Finding the biaxial strain in the (10-10) plane that gives LaGaIn (P-6m2) a chosen density

The biaxial strain in the (10-10) plane is varied until the density of LaGaIn (P-6m2), calculated with PBEsol in VASP, lies within 0.02 g/cm³ of 7.12 g/cm³. Calculations are available only at -1.5, -0.75, 0, +0.75 and +1.5 %.

The first result, at -0.75 %, is 7.04 g/cm³.
-1.5 % comes next and gives 7.11 g/cm³. It was chosen because the value so far is too low and stretching a crystal usually lowers its density.
The result is within the tolerance, and no further run is needed.